The target is a density of 6.701 g/cm³ for Nb4AsP3 (C2), to within 0.020 g/cm³. The setting varied is biaxial strain in the (001) plane, and each run uses PET-OMat-S in UPET 0.3.1. Calculations are available only at the following settings: 0, +0.8, +1.6 and +2.4 %.

The search begins at 0 %, with a result of 6.746 g/cm³.

The value so far is too high. Since stretching a crystal usually lowers its density, the next setting is +0.8 %, on the side this points to. It gives 6.663 g/cm³.

Settings 0 % and +0.8 % sit next to each other, and their results enclose 6.701 g/cm³ without either falling within the tolerance. Closest is +0.8 %, giving 6.663 g/cm³. A linear estimate puts the target at about +0.43 %.